## A crystal with a chosen effective electron mass, picked from crystals of four elements

Search over 13 crystals of four elements for an effective electron mass of 0.24 mₑ, within 0.03 mₑ. Method: r2SCAN. Program: VASP. One candidate per run. Geometries were not relaxed here. They were taken from a relaxation with PBE.

Known band gap, taken from earlier calculations, per candidate:

<table>
<tr><th>candidate</th><th>structure</th><th>band gap (eV)</th></tr>
<tr><td>Mg2GeSnO6</td><td>R3</td><td>2.9</td></tr>
<tr><td>MgZnAl4O8</td><td>F-43m</td><td>5.0</td></tr>
<tr><td>Mg2CdHgSe4</td><td>Pmm2</td><td>1.4</td></tr>
<tr><td>Y2GaInN4</td><td>Cm</td><td>1.2</td></tr>
<tr><td>ZnPbTeSe</td><td>R3m</td><td>0.6</td></tr>
<tr><td>Ga3In2AsP4</td><td>Imm2</td><td>1.1</td></tr>
<tr><td>Mg3Cd3SeS5</td><td>P3m1</td><td>2.1</td></tr>
<tr><td>ZrSiGeO6</td><td>P2</td><td>5.0</td></tr>
<tr><td>CsRbSnCl6</td><td>F-43m</td><td>3.0</td></tr>
<tr><td>Li2TaNbO6</td><td>P4/m</td><td>2.4</td></tr>
<tr><td>Sr2TiPbO6</td><td>P4/mmm</td><td>0.6</td></tr>
<tr><td>Si2GeCO8</td><td>P3</td><td>4.6</td></tr>
<tr><td>HfTiPb2O6</td><td>R3m</td><td>3.0</td></tr>
</table>

Among crystals of four elements, those with a larger band gap mostly have a larger effective electron mass. The search uses this. The search starts with HfTiPb2O6. The result is 1.41 mₑ. The result is above the target. ZnPbTeSe has a smaller band gap (0.6 eV) and is tried next. It gives 0.23 mₑ. This is the one that was looked for, with the target of 0.24 mₑ met.